# Search among crystals that contain nickel for a given mean nearest-neighbour distance

Sought: a crystal, out of 12 crystals that contain nickel, whose mean nearest-neighbour distance is within 0.0100 Å of 2.4337 Å. Method: MACE-MPA-0. Program: MACE. One candidate per run.

Each candidate is listed with its mean atomic mass, which is already known.

```
candidate      structure  mean atomic mass (u)
NiAu2PtSi4            Pm                  95.0
NiPtRuSi6           P3m1                  58.2
NiMo2              P-3m1                  83.5
GdNi5             P6/mmm                  75.1
NiRhRu2             P3m1                  90.9
Co4NiSi10           C2/m                  38.4
Al2CoNi             P2_1                  42.9
Na2NiO2             Immm                  27.3
Fe2NiPt           I4/mmm                  91.4
Fe3Ni2Pt            Cmmm                  80.0
Ni2PdPtSi2Ge2         Pm                  77.5
Al2NiPtRu           I4mm                  81.8
```

Earlier results for crystals that contain nickel show that those with a higher mean atomic mass mostly have a larger mean nearest-neighbour distance. This guides the choice of candidates.

Starting with Fe2NiPt gives 2.6259 Å.

This is too high, so a crystal with a lower mean atomic mass is next: NiPtRuSi6, with a mean atomic mass of 58.2 u. It gives 2.3955 Å.

Since the result falls short of the target, the search turns to GdNi5, whose mean atomic mass is higher, at 75.1 u. Its result is 2.4993 Å.

Search ended without a match. From the results obtained and the search rule, the wanted crystal should have a mean atomic mass between 58.2 u and 75.1 u. No untried candidate falls in this interval. Closest result: NiPtRuSi6, with 2.3955 Å.